The aim was a band gap of 5.76 eV for ZnO2 (Pa-3), within 0.01 eV, by adjusting the biaxial strain in the (001) plane. All runs were DD-r2SCANH calculations in the unnamed code. The structures had already been relaxed with r2SCAN before any of these calculations. The calculations can only be run at -4.5, -3, -1.5 and 0 %.

To begin with I did a run at 0 % and got 5.78 eV. The first run used a setting at one end of the range, and its result was too high. That leaves only the settings on one side, so I tried −1.5 % next, which gave 5.76 eV. That falls within the tolerance, so no further runs were needed.